The aim is the strain along [11-20] under uniaxial stress at which Sc4InN5 (R-3m) has a volume per atom of 11.222 Å³, within 0.006 Å³. Runs with LDA in VASP are used to find it. The available settings are limited to -1, -0.5, 0, +0.5 and +1 %.

A first calculation at 0 % yields 11.191 Å³. So far the value was too low. The next setting, +1 %, lies on the side indicated by the fact that stretching a crystal usually gives it more volume. Its result was 11.256 Å³.

By a straight line through the two latest values, the target lies at about +0.48 %. At +0.5 %, the nearest setting, the result is 11.224 Å³. This is within the tolerance. The search ends after three runs.